At what strain along [100] under uniaxial stress does the volume per atom of CoNi2Pd (C2/m) come to 11.543 Å³, within a tolerance of 0.008 Å³? This is settled by calculations at the PBEsol level in the unnamed plane-wave code. Calculations are, however, available only at -1, 0, +1 and +2 %, so the answer must be drawn from these settings alone.

At 0 %, the calculation yields 11.593 Å³. -1 % is the setting taken next. The reasoning is straightforward: the value is at present too high, and stretching a crystal usually gives it more volume. At -1 % the calculation gives 11.543 Å³. As this is within the tolerance of the target, the search is complete, having required two runs in all.